## Which of the films with (11-20) faces that contain antimony has the surface energy we are after?

The task is to find which of 10 films with (11-20) faces that contain antimony has a surface energy of 0.38 J/m², within 0.01 J/m². We shall calculate the surface energy with PET-MAD-S 1.6+D3(BJ) in UPET 0.3.1, taking one candidate after another. The table below lists the mean nearest-neighbour distance of each candidate, taken from earlier calculations.

```
candidate          crystal structure    film  mean nearest-neighbour distance (Å)
GaInSb2(11-20)                  P3m1   6.7 Å                                 2.68
Ga5SbAs4(11-20)                  R3m   4.1 Å                                 2.43
Al2SbAs(11-20)                   R3m  10.4 Å                                 2.49
AlGaSbP(11-20)                   R3m   8.3 Å                                 2.41
BiSb(11-20)                      R3m   4.4 Å                                 2.97
AlGa2InSb4(11-20)               P3m1   8.8 Å                                 2.65
GaIn2SbAs2(11-20)               P3m1   4.4 Å                                 2.54
Ga5SbAs2P2(11-20)                R3m   6.1 Å                                 2.40
Ga3SbAsP(11-20)                 P3m1   8.2 Å                                 2.42
Al5SbAs3P(11-20)                 R3m   6.1 Å                                 2.42
```

In earlier results for films with (11-20) faces that contain antimony, the mean nearest-neighbour distance and the surface energy mostly move in opposite directions, with a larger mean nearest-neighbour distance going with a lower surface energy. This tells us which candidate to pick. Our first calculation is for Al5SbAs3P(11-20), and it gives 0.94 J/m². We are above the target, so we go to BiSb(11-20), whose mean nearest-neighbour distance is larger at 2.97 Å. This gives 0.38 J/m². That is close enough to the target of 0.38 J/m², so the search ends with this crystal.